## Pressure as a handle on the mean nearest-neighbour distance of Pd3Pt5Si8 (Pm)

In this exercise, the pressure is varied until the mean nearest-neighbour distance of Pd3Pt5Si8 (Pm) lies within 0.001 Å of 2.419 Å. The mean nearest-neighbour distance is calculated with PET-OMAD-S in UPET. For this exercise, the available settings are limited to 0, 1.5, 3 and 4.5 GPa.

We start at 0 GPa and obtain 2.422 Å. So far the result is too high, and it is known that pressure usually brings the atoms closer together. The search therefore continues with 3 GPa and obtains 2.416 Å. Next, a linear estimate from the last two runs gives about 1.5 GPa, so the run is made at 1.5 GPa. It gives 2.419 Å. This result lies within the tolerance, and the search ends here.